For TiVGe2 (Pmm2), the volume per atom depends on the share of Ge replaced by Si. Runs with PBEsol in VASP 6.6.1 find the share of Ge replaced by Si that gives 13.68 Å³, within 0.06 Å³. Only the settings 0, 25, 50, 75 and 100 % can be computed.

At 25 %, the first run gives 14.54 Å³. Too high. With one run, the way to go is unclear. The second run, at 75 %, gives 13.96 Å³. Drawing a straight line through the last two results points to about 99 %. The next run is at 100 %, the nearest possible. It gives 13.66 Å³. This is close enough. The search stops.

All runs described above are given below, in order.

```
share replaced (%)	volume per atom (Å³)
25	14.54
75	13.96
100	13.66
```